### The number of layers at which SnO (P4/nmm) reaches a target ionisation energy

At which number of layers does the ionisation energy of SnO (P4/nmm) come to 4.7 eV, within 0.1 eV? Calculations with r2SCAN+D3(BJ) in VASP are used to answer this. Calculations are available only at the following settings: 1, 2, 3 and 4 layers.

The first run, at 3 layers, gives 4.4 eV. That falls short of the target, but one point alone does not indicate which way to go. A second run at 4 layers gives 4.3 eV. The change was in the wrong direction. Going to the other side, to 2 layers, gives 4.7 eV. This value is acceptable, being within the tolerance, and the search concludes with three runs in all.

The complete record of these runs follows, arranged in the order in which they were performed.

```
layers  ionisation energy (eV)
3                          4.4
4                          4.3
2                          4.7
```